Tuning the density of TiIr (CsCl type) by pressure

This search seeks the pressure for which TiIr (CsCl type) has a density of 13.617 g/cm³, with a tolerance of 0.030 g/cm³. Each run is an r2SCAN+rVV10 calculation performed in VASP. Within this study, a crystal can be evaluated at 0, 4, 8 and 12 GPa only.

The search begins at 0 GPa, where the result is 13.390 g/cm³.

So far the value is too low. It is known that pressure raises the density. The search therefore moves to 8 GPa, and the result is 13.810 g/cm³.

A linear estimate from the two latest runs gives approximately 4.3 GPa. The nearest available setting is 4 GPa, where the result is 13.605 g/cm³.

This value satisfies the tolerance, and the search therefore ends.